The task here is to find the pressure at which the maximum zone-centre phonon frequency without LO shift of SrCl2 (fluorite) comes to 184.6 cm⁻¹, within 0.6 cm⁻¹. We answer it by calculation with PBEsol in Quantum ESPRESSO. Calculations are available only at the following settings: 0, 0.5, 1 and 1.5 GPa.

We begin at 1 GPa and obtain 188.2 cm⁻¹. Since the value is too high and a single run gives no direction, a further run follows at 1.5 GPa. It gives 191.9 cm⁻¹.

The last two runs, joined by a straight line, point to roughly 0.51 GPa. At 0.5 GPa, the nearest available setting, the result is 184.3 cm⁻¹. The target of 184.6 cm⁻¹ is thus met within the tolerance, and the search ends.